The target was a defect formation energy of 2.95 eV, within 0.04 eV, and the candidates were 10 sulfur vacancies in crystals that contain sulfur. I calculated them one at a time with PBE+D3(BJ) in GPAW 26.7.0.

For each candidate, the maximum shift of a host atom from earlier calculations is shown in the table.

```json
[
  {"candidate": "TaMoS4", "crystal structure": "P-6m2", "defect": "S vacancy (next to 3 Ta), cell of 23 atoms", "max. shift of a host atom (Å)": 0.30},
  {"candidate": "NbS2Cl2", "crystal structure": "C2/m", "defect": "S vacancy (site 1 of 2), cell of 29 atoms", "max. shift of a host atom (Å)": 1.09},
  {"candidate": "Mo2TeSe2S", "crystal structure": "P3m1", "defect": "S vacancy, cell of 23 atoms", "max. shift of a host atom (Å)": 0.04},
  {"candidate": "NbMoSe2S2", "crystal structure": "P-6m2", "defect": "S vacancy, cell of 23 atoms", "max. shift of a host atom (Å)": 0.34},
  {"candidate": "W3MoS8", "crystal structure": "P-6m2", "defect": "S vacancy (site 2 of 4), cell of 47 atoms", "max. shift of a host atom (Å)": 0.05},
  {"candidate": "HfSeS", "crystal structure": "P3m1", "defect": "S vacancy, cell of 26 atoms", "max. shift of a host atom (Å)": 0.32},
  {"candidate": "TaWS4", "crystal structure": "P-6m2", "defect": "S vacancy (next to 3 W), cell of 23 atoms", "max. shift of a host atom (Å)": 0.04},
  {"candidate": "W3MoSe3S5", "crystal structure": "Cm", "defect": "S vacancy (site 5 of 5), cell of 23 atoms", "max. shift of a host atom (Å)": 0.05},
  {"candidate": "HfNbS4", "crystal structure": "P-3m1", "defect": "S vacancy (next to 3 Hf), cell of 23 atoms", "max. shift of a host atom (Å)": 0.03},
  {"candidate": "Ga4Te3S", "crystal structure": "P3m1", "defect": "S vacancy, cell of 31 atoms", "max. shift of a host atom (Å)": 0.07}
]
```

Earlier results for sulfur vacancies in crystals that contain sulfur showed that those with a larger maximum shift of a host atom mostly had a lower defect formation energy, so I used that to guide the choice.

The first candidate was the S vacancy in TaWS4, and its defect formation energy came out as 3.83 eV. Too high, so I moved to a larger maximum shift of a host atom and tried the S vacancy in NbMoSe2S2, whose maximum shift of a host atom is 0.34 Å. The result was 2.93 eV. That matched the target of 2.95 eV within the tolerance, which made this crystal the answer.